The task is to find, among 12 crystals of three elements, one with an effective hole mass of 0.44 mₑ, give or take 0.04 mₑ. Candidates are calculated one by one with mTASK in VASP. Each structure had first been relaxed with r2SCAN, a separate method from that used for the calculations themselves. The table that follows sets out the minimum direct gap for each candidate, taken from earlier calculations.

```
candidate              minimum direct gap (eV)
CuInS2 (P-4m2)                             0.9
Mg3Hg2S5 (I-4m2)                           2.2
Mg3Hg2Se5 (I-4m2)                          1.7
CdSnP2 (P-4m2)                             1.0
Al2CO (I-42d)                              3.4
HfRhBi (half-Heusler)                      0.6
VGa3O7 (R3m)                               4.3
HfRhP (half-Heusler)                       1.8
Ca5SeS4 (C2/m)                             4.5
MgZnSe2 (R3m)                              3.5
Mg3Hg2Te5 (I-4m2)                          1.5
Al2SeS2 (Imm2)                             2.8
```

Among crystals of three elements, a larger minimum direct gap has usually gone hand in hand with a larger effective hole mass. That pattern steers the search.

1. The first candidate is Mg3Hg2S5, with an effective hole mass of 0.79 mₑ.
2. Too high, so we turn to a smaller minimum direct gap, choosing Mg3Hg2Te5 (1.5 eV), which gives 0.44 mₑ.

This crystal is the one the search set out to find.